The task is to find the share of O replaced by S at which Al2CO (R3m) has a mean nearest-neighbour distance of 2.038 Å, within 0.006 Å, using PBEsol in GPAW. Calculations are available only at 0, 25, 50, 75 and 100 %.

The first result, at 75 %, is 1.992 Å. The result lies below the target, and one run cannot tell which way to move. Trying 25 % gives 1.942 Å. Reversing direction, a run at 100 % gives 2.036 Å. That lies close enough to the target of 2.038 Å, and the search stops here.